### Finding the biaxial strain in the (001) plane at which BP (zinc blende) reaches a given mean nearest-neighbour distance

The task is to determine at which biaxial strain in the (001) plane the mean nearest-neighbour distance of BP (zinc blende) comes to 1.9583 Å within 0.0030 Å. Each run is a PBEsol calculation in Quantum ESPRESSO. We are restricted to the settings -3, -1.5, 0, +1.5 and +3 %, and no other runs can be performed.

The first run, at +3 %, gives 1.9878 Å. At this stage the value is too high. It is known that stretching a crystal usually moves its atoms apart, and so the setting +1.5 % should bring the value closer to the target. The run gives 1.9725 Å. From a linear estimate through the last two runs, the target should lie near +0.1 %. The closest setting on offer is 0 %, which gives 1.9574 Å. That is close enough to 1.9583 Å to meet the tolerance, and the search is therefore finished.

To close the exercise, the table below summarizes each run in the sequence in which it was made.

```
strain (%)	mean nearest-neighbour distance (Å)
3	1.9878
1.5	1.9725
0	1.9574
```